The question is which of 11 crystals of four elements reaches a maximum zone-centre phonon frequency without LO shift of 686.2 cm⁻¹, within 20.0 cm⁻¹. We answer it by calculating one candidate after the other with PET-OMat-S in UPET.

The following table gives the mean atomic mass of all candidates, known before the search begins.

| candidate | mean atomic mass (u) |
|---|---|
| Mn3Co3Ni2N2 (P-4m2) | 49 |
| HgSn2Te2Se (P3m1) | 129 |
| Ti2Ta2Si3Ge (Pmm2) | 77 |
| Al3Ga3As2P4 (Pmm2) | 47 |
| TiCoRuMo (Pmmm) | 76 |
| MgCuMo2O8 (P2) | 34 |
| La2GaNiSb4 (P-4m2) | 112 |
| Zn2CdSnO4 (P3m1) | 53 |
| Hf3Ti2NbN6 (Amm2) | 67 |
| HfTi3C3N (R3m) | 47 |
| Al3In2B3N8 (Pm) | 28 |

Earlier results for crystals of four elements show that those with a higher mean atomic mass mostly have a lower maximum zone-centre phonon frequency without LO shift. We use this to guide the choice.

1. Starting with HgSn2Te2Se, we obtain 120.3 cm⁻¹.
2. The value lies below the target. Moving to a lower mean atomic mass, we calculate TiCoRuMo, whose mean atomic mass is 76 u, and get 286.1 cm⁻¹.
3. The result is below the target. We therefore try Al3In2B3N8, with a lower mean atomic mass of 28 u, and obtain 1049.2 cm⁻¹.
4. The result is above the target. We therefore try Hf3Ti2NbN6, with a higher mean atomic mass of 67 u, and obtain 677.8 cm⁻¹.

The search is finished, since this crystal comes close enough to 686.2 cm⁻¹. It took four runs.